Our task is to find the pressure at which Ti (fcc) has a density of states near the Fermi level of 1.458 states/eV per atom, within 0.008 states/eV per atom. Calculations with LDA, run in CP2K 2026.2, will answer it. Only the settings 0, 4, 8 and 12 GPa are open to calculation, and no values in between can be tried.

The first run, at 0 GPa, gives 1.574 states/eV per atom.

Starting at an end of the range gave a value that was too high. That leaves a single direction to search in, and the next choice is 4 GPa. It yields 1.515 states/eV per atom.

A linear estimate from the last two runs puts the target near 7.9 GPa. The nearest setting we can use is 8 GPa, and it gives 1.462 states/eV per atom.

This result lies within the tolerance, which completes the search.